### The strain along [110] under uniaxial stress at which Ba2ZrSnO6 (P4/mmm) attains a given density

The strain along [110] under uniaxial stress is sought at which Ba2ZrSnO6 (P4/mmm) has a density of 6.657 g/cm³, within 0.007 g/cm³, using calculations with PBEsol in VASP 6.6.1. No settings other than -2, -1, 0, +1 and +2 % were accessible to the calculations.

At 0 %, the first run yields 6.691 g/cm³.
The value so far is too high. Since stretching a crystal usually lowers its density, the next setting is +1 %, which gives 6.655 g/cm³.
This lies within the tolerance, and the search ends after two runs.